To find a crystal with an electron affinity of 2.78 eV, within 0.06 eV, candidates from a set of 12 films that contain aluminium are calculated one by one. The calculations use HSE06@PBE in GPAW. The geometries were not relaxed with the method used for the values here, but with PBE.

Previous calculations provide the band gap of each candidate. They are summarised in the table below.

\begin{tabular}{lrrr}
\hline
candidate & crystal structure & film & band gap (eV) \\
\hline
AlBN2(010) & Cm & 5.3 Å & 3.13 \\
Al5GaAs4P2(010) & Cm & 18.0 Å & 1.65 \\
Al2GaInP4(010) & Cm & 4.0 Å & 2.80 \\
TaAlO4(110) & C2/m & 7.2 Å & 5.90 \\
AlGa3AsP3(010) & Cm & 5.9 Å & 1.11 \\
AlP(110) & zinc blende & 15.6 Å & 1.97 \\
Al6As5P(010) & Cm & 12.1 Å & 1.72 \\
Al2GaInN4(100) & I-4 & 6.9 Å & 1.12 \\
AlGa2As2P(010) & Imm2 & 8.0 Å & 1.80 \\
Al4N3F3(100) & C2 & 16.4 Å & 2.90 \\
Al2GaAs3(010) & – & 12 Å, As at the surface & 1.70 \\
AlIn2N3(100) & Cmc2\_1 & 10.3 Å & 1.79 \\
\hline
\end{tabular}

Within films that contain aluminium, previous results show an opposite trend between the two properties: as the band gap increases, the electron affinity mostly decreases. The next candidate is chosen with this in mind.

1. The search starts with AlP(110), whose electron affinity turns out to be 4.21 eV.
2. To bring the result down, the search picks a crystal with a larger band gap: TaAlO4(110) (5.90 eV). It gives 2.56 eV.
3. Too low, so the next choice is Al4N3F3(100), whose band gap is smaller (2.90 eV). The result is 2.81 eV.

With this result the search is complete. It took three runs in total.